### Finding the biaxial strain in the (111) plane that gives Si3N4 (I-43d) a chosen strain normal to the plane

Which biaxial strain in the (111) plane gives Si3N4 (I-43d) a strain normal to the plane of 1.2 %, within 0.1 %? We answer this with BLYP calculations in SIESTA. We treat the settings as a discrete list: -3, -1.5, +1.5 and +3 %. A run at any value outside this list is not possible.

Our first setting is −1.5 %. It gives 0.6 %.

The value so far is too low. Since a crystal that is stretched in a plane usually gets thinner across it, we move to −3 %, which gives 1.2 %.

This is within the tolerance, so the search stops here.